In this exercise we ask at which biaxial strain in the (001) plane the density of ZnAgPt2 (P4/mmm) reaches 15.3 g/cm³, within 0.1 g/cm³. We answer it with MACE-MPA-0 calculations in MACE 0.3.16. Keep in mind that results can be obtained for -3, -2, -1 and 0 % only, so those are the settings we can check.

Run one is at 0 % and yields 14.9 g/cm³. The value so far is too low. Since stretching a crystal usually lowers its density, the next setting should be -1 %. It gives 15.0 g/cm³. Still short of the target after a step in the right direction. We try -2 %, further on, and get 15.1 g/cm³. The direction was right, so we continue further, to -3 %. The result is 15.3 g/cm³. The result falls within the tolerance, so the search is finished after four runs.